Our target is an in-plane stress of −2.6 GPa for ScAl2GaN4 (P-42m), within 0.3 GPa. We vary the biaxial strain in the (001) plane and calculate each setting with PBE in GPAW. We treat the settings as a discrete list: -1.6, -0.8, +0.8 and +1.6 %. A run at any value outside this list is not possible.

At +1.6 %, our first run yields 2.9 GPa.

The value so far is too high. Since more stretching needs more tensile stress, we move to −0.8 %, which gives −1.7 GPa.

A linear estimate from the last two runs points to about −1.27 %. We run at −1.6 %, the closest setting we have, and get −3.4 GPa.

The target, −2.6 GPa, lies between the results for −1.6 % and −0.8 %, but neither is within the tolerance. The closest is −1.6 %, with −3.4 GPa. A straight line between the two results reaches the target at about −1.22 %.